For InAgO2 (R-3m), I searched for the strain along [1-100] under uniaxial stress that gives a density of 6.828 g/cm³, within 0.008 g/cm³. The runs used PET-OMat-S in UPET. I can only run it at -2.4, -1.2, 0, +1.2 and +2.4 %.

The first run, at -1.2 %, gives 6.914 g/cm³.

Right now the value is too high. Since stretching a crystal usually lowers its density, I moved to 0 %. The value there is 6.873 g/cm³.

From the last two runs, a linear estimate gives about +1.3 %. The closest available choice is +1.2 %. The result there is 6.832 g/cm³.

This one is within the tolerance. The search is finished.